## GeBi2Te2Se2 (R-3m): the pressure that gives a chosen mean nearest-neighbour distance

At which pressure does the mean nearest-neighbour distance of GeBi2Te2Se2 (R-3m) reach 2.90 Å, within 0.01 Å? Calculations with MS-B86bl in VASP answer this. Calculations can be done at 0, 2, 4 and 6 GPa and at no other setting.

The first run, at 0 GPa, gives 2.92 Å.

It is known that pressure usually brings the atoms closer together. With the current value too high, the search continues at 2 GPa, which yields 2.90 Å.

The result lies close enough to 2.90 Å, so the search stops after two runs.